Target: a minimum direct gap of 2.750 eV for SiGeO4 (I4_1md), within 0.010 eV. The setting varied is strain along [001] under uniaxial stress, and the minimum direct gap is calculated with PBEsol using GPAW. Runs are available only at 0, +0.75, +1.5 and +2.25 %.

Run 1 was made at 0 % and gave 2.996 eV. Too high at the extreme setting means every candidate left lies on one side of it. The next run uses +0.75 % and returns 2.913 eV. The next setting comes from a straight line through the last two runs, which hits the target at roughly +2.22 %. Nearest available is +2.25 %, with 2.751 eV. Since this is within tolerance, the search ends after three runs.

The table below gives every run from this memo, in order of execution.

| strain (%) | minimum direct gap (eV) |
|---|---|
| 0 | 2.996 |
| 0.75 | 2.913 |
| 2.25 | 2.751 |